# Reaching a target volume per atom for Si (diamond) by adjusting the strain along [111] under uniaxial stress

The target is a volume per atom of 20.70 Å³ for Si (diamond). A deviation of up to 0.02 Å³ is acceptable. We change the strain along [111] under uniaxial stress and calculate with PET-OMat-S in UPET. Only the following settings can be chosen for a run: 0, +1, +2 and +3 %.

The first run is at 0 %. It gives 20.42 Å³.
The current value is too low. Here the physics helps, since stretching a crystal usually gives it more volume. The next setting is therefore +2 %. It gives 20.70 Å³.
That is what we wanted. The target of 20.70 Å³ is reached within the tolerance, and the search ends after two runs.